### Screening crystals of space group P4/mmm that contain palladium for a desired elastic constant C33

Which of 11 crystals of space group P4/mmm that contain palladium has an elastic constant C33 of 166.5 GPa, within a tolerance of 9.0 GPa? To answer this, the elastic constant C33 of individual candidates is calculated in turn with PBEsol in VASP.

Values of the formation energy, obtained in earlier calculations, are available for all candidates and are given below.

```
candidate  formation energy (eV/atom)
K2PdBr4                       -1.2855
K2PdF4                        -2.1734
FeNiPd2                       -0.0534
LiPd2Bi                       -0.3081
Mg2ZnPd                       -0.4150
BaPd2Bi2                      -0.5003
HgPd                          -0.2306
Hg2Pd                         -0.1761
PdRuSi2                       -0.4800
Rb2PdBr4                      -1.3027
CoPdSi4                       -0.4601
```

For crystals of space group P4/mmm that contain palladium, previous results suggest that the formation energy and the elastic constant C33 tend to rise together: those with a higher formation energy mostly have a higher elastic constant C33. This serves as a guide in the present search.

Starting with Mg2ZnPd, the calculated elastic constant C33 is 90.8 GPa. To raise the result, a candidate with a higher formation energy is selected, namely Hg2Pd (-0.1761 eV/atom). It yields 166.2 GPa. The deviation from the target lies within the tolerance. This crystal is accordingly the one sought, found after two runs.